**Among sheets that contain indium, one with the right ionisation energy**

The search covers 16 sheets that contain indium, looking for one with an ionisation energy of 7.614 eV, within 0.040 eV. Each candidate is calculated separately with PBE+D3(BJ) in VASP 6.6.1. The table shows the mean nearest-neighbour distance for every candidate, taken from earlier calculations.

| candidate | form | mean nearest-neighbour distance (Å) |
|---|---|---|
| InAgI4 | 3 layers | 2.9404 |
| GaIn3Se3S | single layer | 2.5398 |
| GaIn5Te3Se3 | single layer | 2.6536 |
| AlGaIn2Se6 | single layer | 2.4953 |
| In2SeS | 4 layers | 2.5982 |
| GaInTe2 | single layer | 2.6971 |
| In2Te5 | 2 layers | 2.8285 |
| GaIn3Se4 | 2 layers | 2.5879 |
| GaIn2Se2S | 2 layers | 2.5313 |
| InClO | 2 layers | 2.2853 |
| GaInS2 | 4 layers | 2.4424 |
| InS | 4 layers | 2.5338 |
| Ga5InTe6 | 2 layers | 2.5918 |
| GaIn2Se3 | 2 layers | 2.5803 |
| In2Sb2Te3Se3 | single layer | 2.8195 |
| InSb2Se4Br | single layer | 2.7104 |

Earlier results for sheets that contain indium show that those with a larger mean nearest-neighbour distance mostly have a lower ionisation energy. This guides the choice of the next candidate.

1. The first candidate is In2Te5, with an ionisation energy of 4.942 eV.
2. Since the result is too low, the search turns to InClO, whose mean nearest-neighbour distance is smaller at 2.2853 Å. Its result is 7.638 eV.

That matches the target of 7.614 eV within the tolerance, so the search ends with this crystal.